Calculations with PBEsol in the unnamed code search 15 crystals that contain gallium for a density of 9.743 g/cm³, within 0.200 g/cm³. One candidate is calculated at a time. Each candidate's mean atomic mass is known beforehand, as listed below.

| candidate | mean atomic mass (u) |
|---|---|
| Ga3AsP2 (Cmc2_1) | 57.67 |
| AlGaCuAgTe4 (I-4) | 97.32 |
| ScGaAu (P6_3mc) | 103.88 |
| Al5Ga3As4P4 (Cm) | 47.98 |
| Sc3Ga2InN6 (Cm) | 39.43 |
| Sc2GaN3 (P3m1) | 33.61 |
| ScGa3O6 (R-3) | 35.01 |
| YAl4Ga4InN10 (Pm) | 36.53 |
| GaIn3N4 (Amm2) | 58.78 |
| Sc5GaN6 (P-3m1) | 31.55 |
| ScGa2In3N6 (Cm) | 51.08 |
| Al2GaInN4 (P-42m) | 36.82 |
| GaMo3 (Pm-3n) | 89.39 |
| Sc3Al3GaIn4BN12 (P3) | 38.49 |
| AlGaIn2Se6 (P-6m2) | 80.02 |

In crystals that contain gallium, the mean atomic mass and the density mostly rise together, as earlier results show. Those with a higher mean atomic mass thus tend to have a higher density. This guided the search.

1. The first candidate is AlGaCuAgTe4. Its density is 5.712 g/cm³.
2. The result is too low. The next crystal, ScGaAu, has a higher mean atomic mass of 103.88 u. It yields 9.671 g/cm³.

The crystal meets the condition. The search took two runs.